The question here is which pressure gives AlBPN (P-6m2) a lattice parameter a of 3.145 Å, within 0.001 Å. I calculated it with PBE+D3(BJ) in VASP. The only settings available for runs are 0, 1, 2 and 4 GPa.

Starting at 0 GPa, I get 3.159 Å. The result so far is too high. Since pressure usually shortens the lattice parameters, I moved to 1 GPa, which gives 3.155 Å.

From a linear estimate over the last two runs, the target should be near 3.5 GPa. The nearest setting I can use is 4 GPa: 3.143 Å. The results at 1 GPa and 4 GPa fall on either side of the target. A run at 2 GPa gives 3.150 Å. Between 2 GPa and 4 GPa there is no further setting to try, and neither result is close enough to 3.145 Å. The nearer of the two is 4 GPa, at 3.143 Å. If the result changed linearly between them, the target would be reached near 3.4 GPa.